The aim is to find, among 10 crystals of space group C222 that contain silicon, one with a longitudinal speed of sound of 6.2 km/s, to within 0.1 km/s. Candidates are calculated one after another with MACE-MPA-0, using MACE 0.3.16. Below, the candidates are listed with their known mean atomic masses.

```
candidate      mean atomic mass (u)
Ta2WMoSi8                     72.20
NbCr2Si6                      40.60
Ti2TaSi6                      49.47
NbMo2Si6                      50.37
Hf2CoPd3Si4                   84.75
ZrTa2Si6                      69.07
ZrV2Si6                       40.18
ZrHfCo2Ni2Si4                 61.73
WMo2Si6                       60.47
Hf2CoNi3Si4                   70.43
```

To choose among the candidates, we use what earlier results show for crystals of space group C222 that contain silicon: a higher mean atomic mass mostly comes with a lower longitudinal speed of sound. The search begins with Hf2CoNi3Si4, whose longitudinal speed of sound is 5.7 km/s. Since the value lies below the target, we take ZrHfCo2Ni2Si4, whose mean atomic mass is lower at 61.73 u. Its result is 6.2 km/s. This crystal is the one that was looked for, so the search stops here.